A crystal with a prescribed ionisation energy from among films that contain tellurium

The question here is which of 11 films that contain tellurium has an ionisation energy of 4.232 eV, to within 0.050 eV. I calculated the ionisation energy of the candidates one after another with revPBE, using SIESTA. The structures used here had been relaxed with PBEsol in advance.

Earlier calculations provide the band gap for each of the candidates. These values are collected in the table below.

```
candidate        crystal structure    film  band gap (eV)
MnCdTe2(11-20)               P-3m1   4.1 Å           0.66
Cd3TeSeS(11-20)               P3m1   8.7 Å           1.71
ZnHgTeSe(11-20)                R3m   8.6 Å           1.32
AgInTe2(11-20)                 R3m   6.6 Å           0.19
Pb5Te3Se2(010)                C2/m   6.3 Å           1.15
GeTe(11-20)                    R3m  12.5 Å           0.63
Pb4TeSe3(100)                 C2/m  21.4 Å           0.66
CdHgTeS(11-20)                 R3m   4.4 Å           2.11
Ge2Sb2Te5(010)                  Cm   6.0 Å           0.48
Mg6Te5Se(10-10)              P-3m1   3.6 Å           0.60
Ag2Te(010)                  P2_1/c   4.4 Å           0.45
```

I chose candidates using a trend seen in earlier results for films that contain tellurium: those with a larger band gap mostly also have a higher ionisation energy.

1. I began with GeTe(11-20) and found an ionisation energy of 4.442 eV.
2. The value exceeds the target. I therefore chose a candidate with a smaller band gap, namely Ag2Te(010) (0.45 eV), and obtained 3.987 eV.
3. A straight line through the last two results puts the target at a band gap of about 0.55 eV. Of the remaining candidates, Mg6Te5Se(10-10) comes closest, at 0.60 eV, and it gave 4.233 eV.

This agrees with 4.232 eV within the tolerance, so no further candidates needed to be examined.